The search covers 9 crystals that contain silicon, with the goal of a density of 2.99 g/cm³ to within 0.08 g/cm³. Candidates are calculated one by one with MACE-MPA-0 as implemented in MACE 0.3.16. The table lists each candidate together with its mean atomic mass, which is already known.

| candidate | structure | mean atomic mass (u) |
|---|---|---|
| NbMoSiC | Pmm2 | 57.24 |
| NbRuSi | half-Heusler | 74.02 |
| CoNiPdSi6 | P3m1 | 43.62 |
| Cu4SiGeSn2O12 | R3 | 39.22 |
| SiGe2SnO8 | P-1 | 35.00 |
| GaFe2Si | P-6m2 | 52.37 |
| Si6GeC | Pm | 31.64 |
| TiWSi4 | C2/m | 57.34 |
| NiPdSi2 | Pm | 55.32 |

The choice is guided by earlier results for crystals that contain silicon, in which a higher mean atomic mass was mostly accompanied by a higher density.

For the first candidate, SiGe2SnO8, the calculated density is 5.85 g/cm³. Because the last result is too high, the search moves to a crystal with a lower mean atomic mass, namely Si6GeC (31.64 u). The result is 2.94 g/cm³. Since this result is within the tolerance of the target value, the search among the candidates is complete.